At which biaxial strain in the (001) plane does the mean nearest-neighbour distance of GeO2 (rutile) come to 1.889 Å, within 0.001 Å? Calculations with rigid-ion Morse in LAMMPS answer this. Keep in mind that calculations are possible at 0, +0.75, +1.5 and +2.25 % only.

We start at 0 % and obtain 1.896 Å. Since the starting setting was an extreme one and its result came out too high, the search can only move in one direction. Trying +1.5 % gives 1.889 Å. The target of 1.889 Å is now met within the tolerance, and the search is complete.